In this example we want to find the biaxial strain in its plane at which the band gap of ZrHfSe2S2 (single layer) comes to 0.52 eV, within 0.02 eV. We answer this with calculations using PBEsol in CP2K. Only 0, +1, +2 and +3 % are available as settings for the runs, and any answer must be chosen from among them.

We begin with a first run at +2 %, which gives 0.78 eV. The value is above the target. Since one run does not show the direction, we try +1 % next and get 0.66 eV. If we draw a straight line through the two most recent results, it meets the target near -0.2 %. We therefore run at 0 %, the closest available setting, and get 0.53 eV. That result is close enough to the target, 0.52 eV, and the search ends after three runs.